# Tuning the density of Ga3CuAs2Te2 (P-4m2) through the share of As replaced by P

The density of Ga3CuAs2Te2 (P-4m2) is to be brought to 5.384 g/cm³, within 0.020 g/cm³, by choice of the share of As replaced by P. Runs at several settings are calculated with PET-MAD-S 1.6+D3(BJ) in UPET 0.3.1. Runs can be performed at the following settings only: 0, 25, 50, 75 and 100 %.

A starting run at 50 % yields 5.505 g/cm³. This lies above the target. To see which way to go, a second run is made at 0 %, which gives 5.709 g/cm³. Linear estimation from the last two runs points to about 80 %, so 75 % is used as the nearest setting. This yields 5.395 g/cm³. The result lies close enough to the target, and no further runs are needed. In total, three runs were made.